Which of these 11 crystals of space group P3m1 that contain antimony has a band gap of 0.611 eV, within 0.050 eV? Each candidate is calculated in turn, with TASK in VASP. The atomic positions and cells were relaxed with r2SCAN before this step. The mean atomic mass of each candidate is already known:

```
candidate    mean atomic mass (u)
AlIn2SbP2                      73
Al2GaSbAs2                     66
GaB2SbAs2                      60
GaB2Sb3                        76
AlGaSbAs                       73
Al5GaSb6                       78
Ga3InSb2As2                    90
AlGa2Sb3                       89
AlGa2InSb4                     96
AlIn5Sb3As3                    99
GaIn5Sb6                      115
```

Earlier results for crystals of space group P3m1 that contain antimony show a trend. Those with a higher mean atomic mass mostly have a smaller band gap. This guides the choice.

The first candidate is GaIn5Sb6. Its band gap comes out at 0.000 eV.

Since the result is too low, the next candidate has a lower mean atomic mass. This is AlGa2InSb4, with 96 u. Its result: 0.583 eV.

This is the crystal that was sought.